The question here is which of 10 crystals that contain tellurium reaches a maximum atomic spin moment of 4.558 μB, within 0.200 μB. Candidates are calculated one after the other with LDA, using CP2K. The following table collects the volume per atom of the candidates, as found in earlier calculations.

```
candidate    structure  volume per atom (Å³)
Mn5HgTe4Se2       P3m1                  28.4
V2Ge2Te5         P-3m1                  24.5
MnSbTe3           C2/m                  28.2
Cr2TeSe           P4mm                  19.3
MnBiSbTe4          R3m                  29.5
CrCuTe2          P-4m2                  25.7
MgTiGe2Te5        P3m1                  26.3
MnBi2Te2Se2       R-3m                  27.2
FeTe2         P6_3/mmc                  23.1
FeTe         rock salt                  19.2
```

The choice of candidates is guided by earlier results for crystals that contain tellurium. In these, a larger volume per atom has mostly come with a larger maximum atomic spin moment.

1. The first candidate is MnSbTe3, and its maximum atomic spin moment comes out as 3.251 μB.
2. The last result is too low, so a crystal with a larger volume per atom is next: MnBiSbTe4, whose volume per atom is 29.5 Å³. It gives 4.548 μB.

This crystal meets the target of 4.558 μB, which ends the search.